## Matching a prescribed minimum direct gap within a set of crystals that contain phosphorus

The aim is a minimum direct gap of 1.59 eV (within 0.10 eV) among 16 crystals that contain phosphorus. LDA calculations in Quantum ESPRESSO treat one candidate at a time. For each candidate, the formation energy from earlier calculations is shown below.

```
candidate	formation energy (eV/atom)
ZrPCl (P-4m2)	-1.01
Ca2PCl (R-3m)	-1.82
Ca2PBr (R-3m)	-1.76
LaPO4 (Cmcm)	-3.09
B3AsPN (P3m1)	-0.13
BP (wurtzite)	-0.45
InB2PN2 (P3m1)	-0.29
Al2Ga2InP5 (Imm2)	-0.43
Al2AsP (I-42d)	-0.53
Al3In3As5P (P3m1)	-0.32
P3N5 (Imm2)	-0.65
Ga6As5P (P3m1)	-0.32
Al2Ga2In3P7 (R3m)	-0.35
NaSnP (P6_3mc)	-0.32
Al5AsP4 (R3m)	-0.57
Ca2PI (R-3m)	-1.62
```

Guided by earlier results for crystals that contain phosphorus, in which a higher formation energy mostly accompanies a smaller minimum direct gap, the search picks candidates accordingly.

We begin with B3AsPN, obtaining 0.39 eV. Next is ZrPCl, whose formation energy of -1.01 eV/atom is lower. Its result is 0.59 eV. Since the value is too low, Ca2PBr is tried next, having a lower formation energy of -1.76 eV/atom. It yields 1.51 eV. Matching the target of 1.59 eV, this crystal is the one sought, found after three runs.